The search covers 11 crystals of three elements. Target: an effective electron mass of 0.119 mₑ, within 0.020 mₑ. Each candidate is calculated in turn, with N12 in VASP. Each candidate has a minimum direct gap from earlier calculations. These are listed below.

| candidate | structure | minimum direct gap (eV) |
|---|---|---|
| Ga6AsN5 | P31m | 1.24 |
| SrSnO3 | I4/mcm | 2.00 |
| MgZn5Te6 | Pmm2 | 1.41 |
| MgSiO3 | R3c | 6.10 |
| BaSiO3 | cubic perovskite | 2.11 |
| BaPdTe | I4_1md | 0.44 |
| MgHgTe2 | I-42d | 0.80 |
| BaZn3O4 | Cmmm | 0.72 |
| Al3SbAs2 | Imm2 | 1.10 |
| MgTiO3 | R3c | 3.56 |
| CaSiO3 | cubic perovskite | 5.54 |

For crystals of three elements, minimum direct gap and effective electron mass tend to rise together. Earlier results show a larger minimum direct gap mostly paired with a larger effective electron mass. This steers the choice.

First up: BaSiO3, with a calculated effective electron mass of 0.276 mₑ. The result is too high. Next is MgZn5Te6, with a smaller minimum direct gap (1.41 eV). It gives 0.103 mₑ. This is the crystal sought. The search ends.